# The mean nearest-neighbour distance of ScIn3O6 (R3) as we varied the share of In replaced by Ga

The question was at which share of In replaced by Ga the mean nearest-neighbour distance of ScIn3O6 (R3) would reach 2.0421 Å, within 0.0100 Å, and we answered it with LDA calculations in VASP 6.6.1. Only the settings 0, 33.3, 66.7 and 100 % are admissible for the calculations.

To begin with we ran at 100 %, and the result was 1.9302 Å. That first run, at the outermost setting, gave a value that was too low. Nothing lay past it, so we went the other way to 66.7 %, and the result was 1.9550 Å.

The last change helped but fell short, so the next run went further, at 33.3 %, and gave 2.0143 Å. The direction was right, but we had not gone far enough. We continued to 0 %, which came out at 2.0861 Å. The target, 2.0421 Å, fell between the results for 0 % and 33.3 %, two settings right next to each other. Neither result was close enough, so the search stopped there. The best we had was 33.3 %, at 2.0143 Å. Interpolating linearly, we estimated that the target lay at about 20 %.

The runs we described are gathered here in the order in which we carried them out.

<table>
<tr><th>share replaced (%)</th><th>mean nearest-neighbour distance (Å)</th></tr>
<tr><td>100</td><td>1.9302</td></tr>
<tr><td>66.7</td><td>1.9550</td></tr>
<tr><td>33.3</td><td>2.0143</td></tr>
<tr><td>0</td><td>2.0861</td></tr>
</table>